The aim is to find, among 9 crystals that contain sulfur, a crystal whose density is 5.845 g/cm³, to within 0.090 g/cm³. Candidates are calculated one after the other using PBE in GPAW 26.7.0.

Each candidate's mean atomic mass is already available, as listed here.

```
candidate           mean atomic mass (u)
Sn2SeS (R-3m)                      87.11
LiSbS2 (P2_1/m)                    48.21
HfS (rock salt)                   105.28
Ge4SeS3 (R3m)                      58.21
CdCu2SnS4 (I-42m)                  60.81
Fe3GeS4O (P-6m2)                   42.71
Ca2ZnCdS4 (P4/mmm)                 48.27
MgCuS2 (P-4m2)                     37.99
ZnCdHg2S4 (P-42m)                  88.40
```

The choice here is guided by earlier results for crystals that contain sulfur, where a higher mean atomic mass has mostly come with a higher density.

The first crystal calculated is MgCuS2. Its density is 3.070 g/cm³. Too low. Moving to a higher mean atomic mass, the next choice is CdCu2SnS4 (60.81 u), which yields 4.620 g/cm³. Since the result is below the target, a crystal with a higher mean atomic mass comes next. ZnCdHg2S4, at 88.40 u, gives 5.905 g/cm³. With 5.905 g/cm³, ZnCdHg2S4 meets the target of 5.845 g/cm³, after three runs.